Here the aim is to find, among 11 crystals that contain oxygen, one with a volume per atom of 31.6 Å³, within 0.7 Å³. The calculations use PBEsol in VASP 6.6.1 and cover one candidate at a time.

The following table gives the mean atomic mass of every candidate. This property is known in advance.

| candidate | mean atomic mass (u) |
|---|---|
| BaSr3CaO5 (Cm) | 52 |
| Sr2PtS2O2 (I4/mmm) | 67 |
| Mg3MnO4 (Pm-3m) | 24 |
| MgAlPO5 (P2_1/c) | 20 |
| Rb2O (rutile) | 62 |
| ScTaGe2O6 (Pmm2) | 47 |
| Hf2TiNbO8 (Cmm2) | 52 |
| ZrHfSn2O6 (P4/mmm) | 60 |
| Rb2KAuO (P4/mmm) | 85 |
| SiSn3O8 (C2) | 43 |
| Na7LiO8 (C2/m) | 18 |

Among crystals that contain oxygen, the mean atomic mass and the volume per atom mostly rise together. So a higher mean atomic mass points to a larger volume per atom. This guides the next choice.

First, SiSn3O8 is calculated. The result is 12.9 Å³. The result is too low. The next candidate is Rb2KAuO, with a higher mean atomic mass of 85 u. It gives 31.3 Å³. The search ends with Rb2KAuO. Its value, 31.3 Å³, lies within the tolerance. It took two runs.